### The electron affinity of films that contain oxygen and the search for a wanted value

The aim of this search is to find which of 11 films that contain oxygen has an electron affinity of 2.5 eV, within 0.1 eV. The electron affinity is calculated with LDA in SIESTA for one candidate at a time. The geometries were taken from an earlier relaxation with PBEsol.

The following table collects the band gap of every candidate, taken from earlier calculations.

\begin{tabular}{lrrr}
\hline
candidate & crystal structure & film & band gap (eV) \\
\hline
MgZn2CdO4(11-20) & P3m1 & 8.3 Å & 1.235 \\
Ag2CO3(001) & P2\_1/m & 14.8 Å & 0.794 \\
SiGeO4(001) & P-42\_1m & 11.2 Å & 0.847 \\
LiNbO3(11-20) & R3c & 7.7 Å & 2.585 \\
AlGaHgO4(11-20) & R3m & 4.7 Å & 1.756 \\
Mg5ZnO6(010) & Cmmm & 19.0 Å & 2.681 \\
Na2SO4(010) & Fddd & 9.8 Å & 4.370 \\
SiGeN2O(010) & Cc & 11.3 Å & 2.434 \\
YScO3(100) & C2/m & 17.5 Å & 3.658 \\
GeO2(101) & rutile & 7.3 Å & 1.590 \\
InCu3O2(0001) & R-3m & 6.5 Å & 0.916 \\
\hline
\end{tabular}

Among films that contain oxygen, earlier results show that those with a larger band gap mostly have a smaller electron affinity. This trend guided the choice of candidates.

Starting with LiNbO3(11-20), the calculated electron affinity is 4.8 eV. Since the result lies above the target, the next candidate should have a larger band gap. This is Na2SO4(010), with 4.370 eV, and its calculation gives 2.3 eV. Since the result lies below the target, the next candidate should have a smaller band gap. This is YScO3(100), with 3.658 eV, and its calculation gives 2.5 eV. This value meets the target within the tolerance, so this crystal is the one being looked for.